Among 13 films that contain aluminium, we look for a surface energy of 0.772 J/m², within 0.050 J/m². Calculations with PET-MAD-S 1.6+D3(BJ) in UPET 0.3.1 handle one candidate at a time. The following table shows the mean nearest-neighbour distance of each candidate. These values come from earlier calculations.

| candidate | crystal structure | film | mean nearest-neighbour distance (Å) |
|---|---|---|---|
| AlIn2BN4(100) | I-4 | 4.6 Å | 1.75 |
| Al2CS(11-20) | R3m | 3.4 Å | 2.00 |
| Al4N3F3(100) | C2 | 4.1 Å | 1.85 |
| Al2GaIn2Sb5(100) | Imm2 | 9.1 Å | 2.68 |
| Sc3Al2N5(110) | I4/mmm | 4.3 Å | 2.04 |
| Al5As3P2(100) | I-4m2 | 4.0 Å | 2.34 |
| Al4GaSb5(11-20) | R3m | 6.6 Å | 2.64 |
| AlGaInAs3(11-20) | P3m1 | 8.3 Å | 2.46 |
| AlInAs2(11-20) | R3m | 4.2 Å | 2.45 |
| Al2In2As3P(010) | Cm | 8.2 Å | 2.44 |
| AlGa5P6(010) | Cm | 5.8 Å | 2.32 |
| Al2SeS(100) | Pmn2_1 | 5.6 Å | 2.26 |
| AlAs(110) | zinc blende | 8.1 Å | 2.42 |

The choice of candidates draws on a trend seen in films that contain aluminium. There, a larger mean nearest-neighbour distance mostly goes with a lower surface energy.

1. The search opens with Al2In2As3P(010). Its surface energy is 0.841 J/m².
2. The result is too high. The next pick is AlGaInAs3(11-20), with a larger mean nearest-neighbour distance of 2.46 Å. It returns 0.781 J/m².

The result falls within the tolerance. This is the crystal the search set out to find.